For WMoO6 (Cmm2), the aim is to find the strain along [001] under uniaxial stress at which the band gap becomes 1.748 eV, within 0.030 eV. This was done with rSCAN, using Quantum ESPRESSO 7.5. The crystal structures were relaxed beforehand with a different method, r2SCAN. I should say that runs are possible at -3, -1.5, 0, +1.5 and +3 % and at nothing in between.

The first run was at 0 %, with a result of 1.354 eV.

This is below the target, but a single run doesn't show which way to move. A second run at -1.5 % gave 1.556 eV.

The linear estimate from the two latest runs is about -2.9 %. At -3 %, the nearest setting available, the result was 1.756 eV.

With 1.756 eV at -3 %, the target is met. In all, this took three runs.